To find out which share of Se replaced by S gives TaMoSe4 (single layer) a mean nearest-neighbour distance of 2.4065 Å, within 0.0060 Å, we carry out a series of LDA calculations in VASP 6.6.1. Calculations are available only at the following settings: 0, 25, 50, 75 and 100 %.

A first calculation at 0 % yields 2.5314 Å. Starting at the limit of the range, the first run gave too high a value. The remaining settings all lie on one side of it. Of these, 25 % comes next. Its run gives 2.4602 Å. From a linear estimate based on the last two runs, the target should be reached near 44 %. The closest setting we can use is 50 %, and it yields 2.4407 Å. The last two runs, joined by a straight line, suggest about 94 %. We therefore try 100 %, the nearest available setting, which gives 2.4026 Å. The result lies within the tolerance of the target value, so no further runs are needed.